Screening of crystals that contain tantalum by formation energy

To identify which of 11 crystals that contain tantalum had a formation energy of -0.72 eV/atom within 0.10 eV/atom, the candidates were calculated individually with MACE-MPA-0 in MACE.

Previously calculated values of the mean nearest-neighbour distance for the candidates were as follows.

| candidate | mean nearest-neighbour distance (Å) |
|---|---|
| Ca3LaTaAl3O12 (Amm2) | 2.01 |
| Ta2NbCo9 (P4/mmm) | 2.58 |
| ZrTaPb2O6 (P4/mmm) | 2.22 |
| ScTaO4 (Pbcn) | 1.98 |
| TaNbTl6Se8 (P-43m) | 2.73 |
| HfTa4C5 (Immm) | 2.24 |
| Ta2Nb3N5 (Immm) | 2.19 |
| BaSr2Ta3O9 (P4/mmm) | 2.20 |
| HfTa2NbV2C4 (Pm) | 2.14 |
| TiTaNbAl9 (Fmm2) | 2.67 |
| SrLi2TaNbO7 (P4/nmm) | 2.06 |

Among crystals that contain tantalum, a larger mean nearest-neighbour distance had been found mostly to go with a higher formation energy in earlier results. The search made use of this trend.

ScTaO4 was calculated first, and its formation energy was found to be -3.29 eV/atom.

The value lay below the target, so the search moved to a larger mean nearest-neighbour distance. For Ta2NbCo9, with 2.58 Å, the calculation gave -0.21 eV/atom.

The value lay above the target, so the search moved to a smaller mean nearest-neighbour distance. For HfTa4C5, with 2.24 Å, the calculation gave -0.75 eV/atom.

With this result the search was complete, as the crystal met the target.